**Search of crystals that contain tungsten for a given Debye temperature**

SevenNet-0 calculations in SevenNet, one candidate at a time, seek a Debye temperature of 296.92 K (within 9.00 K) among 9 crystals that contain tungsten. Known mean atomic mass of the candidates:

\begin{tabular}{lrr}
\hline
candidate & structure & mean atomic mass (u) \\
\hline
HfWO4 & Pc & 71.05 \\
WMoO6 & P4/mmm & 46.97 \\
WMo2N3 & P-3m1 & 69.63 \\
W2MoSi6 & Fmmm & 70.24 \\
NbWMo2 & Heusler & 117.16 \\
HfTiW2Si4 & Pmm2 & 88.30 \\
NbWSi4 & Cmmm & 64.85 \\
NbWC & P4/nmm & 96.25 \\
MgWO4 & Cmcm & 45.36 \\
\hline
\end{tabular}

For crystals that contain tungsten, earlier results link a higher mean atomic mass mostly to a lower Debye temperature. The search uses this to choose candidates.

First candidate: W2MoSi6, giving 379.70 K.

The result is too high, so HfTiW2Si4 follows, with a higher mean atomic mass of 88.30 u. It yields 302.83 K.

With 302.83 K, HfTiW2Si4 meets the target. The search took two runs.